### A crystal with a chosen mean nearest-neighbour distance among crystals of space group R3m that contain molybdenum

This entry follows a search among 11 crystals of space group R3m that contain molybdenum for a mean nearest-neighbour distance of 2.45 Å, to within 0.03 Å. Each candidate was calculated in turn with PBEsol in VASP. Below are the candidates with their mean atomic mass, a property known in advance.

| candidate | mean atomic mass (u) |
|---|---|
| TaNbCo9Mo | 75.0 |
| TaAlW5Mo | 152.9 |
| ZrMoCN | 53.3 |
| Ta2Co9Mo | 82.4 |
| Re3MoTe4S4 | 107.8 |
| KMoSO | 45.8 |
| MoSiC2 | 37.0 |
| TiMoN2 | 43.0 |
| Ba2SrTiMoO8 | 48.8 |
| YTaW3Mo | 152.9 |
| Ti4MoC2N3 | 35.3 |

For crystals of space group R3m that contain molybdenum, previous calculations suggest a simple rule: where the mean atomic mass is higher, the mean nearest-neighbour distance is mostly larger. The next candidate is picked accordingly. Starting with KMoSO, the calculated mean nearest-neighbour distance is 2.34 Å. That is too low, so a crystal with a higher mean atomic mass comes next: ZrMoCN, with a mean atomic mass of 53.3 u. It gives 2.20 Å. The result for ZrMoCN moved away from the target, against the rule of thumb, so the mean atomic mass is not all that matters. The search continues. Since the value is too low, the next candidate should have a higher mean atomic mass. That is Ta2Co9Mo, at 82.4 u, and it yields 2.45 Å. This crystal meets the target of 2.45 Å and is the one we wanted. The search took three runs.